### On the biaxial strain in the (100) plane required for a prescribed band gap of WMoSe4 (Pmma)

The target is a band gap of 1.186 eV for WMoSe4 (Pmma), within 0.005 eV. The corresponding biaxial strain in the (100) plane is located by a sequence of HSE06@PBE calculations in GPAW 26.7.0. The crystal structures used here had previously been relaxed with PBE+D3(BJ). Within the present scheme, calculations are possible exclusively at -2, -1, 0, +1 and +2 %.

The first run, at +1 %, gives 1.163 eV. This is below the target. To establish which way the value changes, a second run is made at +2 %, with the result 1.144 eV. The straight line through the two most recent results meets the target at roughly -0.2 %. At 0 %, the nearest setting that can be used, the calculation gives 1.184 eV. The result is within the tolerance, so the search is complete after three runs.